The target is a film height of 10.294 Å for LaBiS2O (single layer). A deviation of up to 0.030 Å is acceptable. We change the biaxial strain in its plane and calculate with PET-MAD-S 1.6+D3(BJ) in UPET 0.3.1. Only the following settings can be chosen for a run: 0, +1, +2 and +3 %.

At +1 %, the first calculation yields 10.507 Å. The target is lower than this. With only one run, the direction is unknown. So we also calculate at +3 %, which yields 10.104 Å. Let us use a straight line through the last two results. It suggests about +2.1 %. The closest setting we can run is +2 %. The result there is 10.298 Å. The result is close enough to the target of 10.294 Å. We can stop the search now.